### A screen of crystals that contain sulfur for a desired Fermi velocity

Calculations with vdW-DF-C09 in SIESTA are used to search 15 crystals that contain sulfur for one whose Fermi velocity comes to 7.383 ×10⁵ m/s, allowing a deviation of 0.200 ×10⁵ m/s, with one candidate calculated at a time.

As a starting point, the table below collects the mean nearest-neighbour distance of each candidate, as obtained in earlier calculations.

| candidate | structure | mean nearest-neighbour distance (Å) |
|---|---|---|
| NbTeS | R3m | 2.586 |
| ScS | rock salt | 2.581 |
| SnSeS | R3m | 2.739 |
| CdSnS2 | P4/mmm | 2.793 |
| TiS2 | CdI2 type | 2.414 |
| VS2 | CdI2 type | 2.340 |
| AuBiS2 | Amm2 | 2.655 |
| NbSeS | R3m | 2.516 |
| TiS | NiAs type | 2.463 |
| CuBiS2 | Amm2 | 2.502 |
| TaS2 | CdI2 type | 2.467 |
| NbS2 | CdI2 type | 2.475 |
| HfTeS | P3m1 | 2.652 |
| MoS2 | R-3m | 2.425 |
| ZnSnS2 | P4/mmm | 2.716 |

Among crystals that contain sulfur, a larger mean nearest-neighbour distance has mostly gone together with a higher Fermi velocity in earlier results, which provides a guide for the search. The search opens with TaS2, for which the Fermi velocity comes to 5.461 ×10⁵ m/s. The result lies below the target, so the next candidate should have a larger mean nearest-neighbour distance. This is ScS, whose mean nearest-neighbour distance is 2.581 Å, and it yields 7.579 ×10⁵ m/s. The search therefore ends with this crystal, which matches the target of 7.383 ×10⁵ m/s after two runs.